A band gap of 0.368 eV, within 0.060 eV, is sought among 10 crystals that contain gallium. Candidates are calculated one after another with PBE in Elk. The crystal structures had been relaxed with PBEsol before these calculations.

For all candidates, the mean atomic mass is known in advance. The values are as follows.

```
candidate,structure,mean atomic mass (u)
AlGaAu,half-Heusler,97.89
GaInSbAs,P3m1,95.31
Li2GaRh,F-43m,46.63
Ga2Au,antifluorite,112.14
GaInN2,P-4m2,53.14
Ga3AlAs4,Pm-3m,66.98
Ga3AsP2,P3m1,57.67
GaN,zinc blende,41.87
AlGa2Sb3,I-4m2,88.62
GaAlP2,P-4m2,39.66
```

Earlier results for crystals that contain gallium show that those with a higher mean atomic mass mostly have a smaller band gap. This trend guided the choice of candidates.

The search begins with Ga3AsP2, which gives 1.253 eV.

The value is too high. The search moves to a higher mean atomic mass. AlGa2Sb3, with 88.62 u, gives 0.408 eV.

This is the crystal that was looked for. No further crystals were checked.